Of 13 crystals of four elements, which reaches an effective hole mass of 0.999 mₑ (tolerance 0.050 mₑ)? Each candidate is calculated in turn with LDA in the unnamed plane-wave code. Band gap of each candidate, from earlier calculations:

```
candidate   structure  band gap (eV)
LaBiTe2O       P4/nmm            0.5
Sr2TaBiO6        I4/m            2.5
Y2ScAl3N6        C2/m            0.6
Sc2AlInN4        Pmmm            0.7
Cs2TiBrCl5       I4mm            1.7
BaCaHf2O6        P4mm            3.4
YInCdO4           R3m            1.1
ThHfSi2O8       I-4m2            4.7
Mg2HgSeS2          Cm            1.5
Zr2SnPbO6        Pmm2            1.5
LaNb2AlO8          C2            3.0
AlGa2InO6          R3            2.9
ZnCd3TeSe3        R3m            0.5
```

Among crystals of four elements, those with a larger band gap have mostly had a larger effective hole mass in earlier results. The choice follows this trend.

1. First run on ThHfSi2O8: 1.192 mₑ.
2. The result is too high. The next candidate is BaCaHf2O6, with a smaller band gap of 3.4 eV. It gives 1.660 mₑ.
3. Contrary to the expected trend, BaCaHf2O6 ends up further from the target. The band gap does not account for everything. A smaller band gap should lower the result. Candidate Cs2TiBrCl5 (1.7 eV) gives 0.993 mₑ.

This crystal is the one sought. Search complete.